Finding a crystal with a given maximum zone-centre phonon frequency without LO shift among crystals that contain cadmium

Our task is to find a crystal. It should have a maximum zone-centre phonon frequency without LO shift of 246 cm⁻¹, within 10 cm⁻¹. The candidates are 16 crystals that contain cadmium, and we calculate them one by one with AM05 in SIESTA. We already know the mean atomic mass of each candidate. They are shown in the table below.

```
candidate,structure,mean atomic mass (u)
CdSnPb2Se4,R3m,120
Cd2TeSe,R3m,108
CdS,zinc blende,72
Cd2AsF,P-6m2,80
Cd2NiAuPb2,F222,149
CdO,wurtzite,64
CaCd2,I4/mmm,88
ZnCdCu2O4,P4/mmm,46
InCd2AgSe4,I-42m,95
Na2Cd3Te4,P-43m,99
ZnCdSn2O4,P4/mmm,60
InCd2AuSe4,I-42m,107
CdS,rock salt,72
AlCd2,I4/mmm,84
ZnCd3Se4,Cmmm,90
BaCd2S3,Cmmm,76
```

Earlier results for crystals that contain cadmium show a trend. Those with a higher mean atomic mass mostly have a lower maximum zone-centre phonon frequency without LO shift. We use this to guide our choice. First we calculate CdO. The result is 432 cm⁻¹. The result is above what we want. We turn to Cd2TeSe, which has a higher mean atomic mass of 108 u. Its calculation gives 180 cm⁻¹. A straight line through the last two results puts the target at a mean atomic mass of about 96 u. Of the remaining candidates, InCd2AgSe4 comes nearest (95 u), and it gives 205 cm⁻¹. This falls short of the target. Next we look for a lower mean atomic mass. We take AlCd2, whose mean atomic mass is 84 u. It yields 245 cm⁻¹. Here we have found the crystal we were looking for. No more candidates need checking.